Candidates: 13 crystals of space group C2/m. Target band gap: 0.505 eV, within 0.070 eV. Method: RPBE in SIESTA, one candidate at a time. All crystal structures come from an earlier relaxation with PBEsol. The table below gives the known mean atomic mass of each candidate.

| candidate | mean atomic mass (u) |
|---|---|
| Cu2PtRh | 106 |
| KCrO2 | 31 |
| LiCrO2 | 23 |
| Si3Ge2 | 46 |
| ZrHf2CN2 | 81 |
| TaNbC2 | 74 |
| Nb2O5 | 38 |
| Cd4TeSe2S | 96 |
| NaCrO2 | 27 |
| Cu2AgPt | 108 |
| Y6ScAlN8 | 45 |
| Y6AlGaN8 | 46 |
| Zn4TeSe2S | 72 |

Among crystals of space group C2/m, a higher mean atomic mass mostly goes with a smaller band gap. Earlier results show this. The choice of candidate follows it.

The search starts with LiCrO2. The result is 1.641 eV.

The result is too high. Next is Zn4TeSe2S, with a higher mean atomic mass (72 u). It gives 0.000 eV.

The result falls short of the target. So the search moves to a lower mean atomic mass, picking Si3Ge2 (46 u). The result is 0.516 eV.

This crystal meets the target of 0.505 eV. The search stops.